## Determination of the pressure that gives Hf (hcp) a specified elastic constant C12

For Hf (hcp), the pressure is sought at which the elastic constant C12 equals 91.70 GPa within a tolerance of 0.80 GPa. The elastic constant C12 is calculated with PBEsol using VASP. Calculations are available only at 0, 1.5, 3, 4.5 and 6 GPa.

The first run, at 0 GPa, gives 76.51 GPa. A value that is too low at the very edge of the range leaves only one direction open. Accordingly, 3 GPa is tried next, with a result of 84.43 GPa.

On a linear estimate from the last two points, the target would be met at about 5.8 GPa. A run at 6 GPa, the nearest setting available, gives 92.23 GPa. The value is thus close enough to the target of 91.70 GPa, and the search concludes.